The question is which biaxial strain in the (10-10) plane gives CaMg2Sb2 (P-3m1) a volume per atom of 27.682 Å³, with a tolerance of 0.090 Å³. LDA calculations in SIESTA 5.4.2 settle it. Only the settings -1.2, 0, +1.2 and +2.4 % are available for calculation, and no values in between can be run.

A first run at +2.4 % yields 27.841 Å³.

It is known that stretching a crystal usually gives it more volume. Because the current value is too high, the next run used 0 % and obtained 26.974 Å³.

The results at 0 % and +2.4 % bracket the target. A run at +1.2 % gives 27.409 Å³.

No setting reaches the target. The neighbouring settings +1.2 % and +2.4 % bracket 27.682 Å³, but neither result is within the tolerance. The closer one is +2.4 %, at 27.841 Å³, and a straight line between the two results would reach the target at about +2.0 %.